## Locating the biaxial strain in the (0001) plane at which Ga2PN (P3m1) reached the desired density

For Ga2PN (P3m1), the aim was to find the biaxial strain in the (0001) plane at which the density came to 4.84 g/cm³, to within 0.02 g/cm³. This was done by calculations with PBEsol, using VASP. No settings other than -3, -1.5, 0, +1.5 and +3 % could be used for the runs.

Starting at 0 %, the calculation gave 4.95 g/cm³. Because stretching a crystal usually lowers its density, and the value up to this point was too high, +3 % was taken as the next setting. It yielded 4.75 g/cm³. A straight line through the two most recent runs met the target at roughly +1.7 %. Since +1.5 % was the nearest available setting, it was taken next. It gave 4.85 g/cm³. With this value inside the tolerance, the search was complete after three runs.

The complete record of runs, in the order in which they were made, is given in the following table.

```
strain (%)	density (g/cm³)
0	4.95
3	4.75
1.5	4.85
```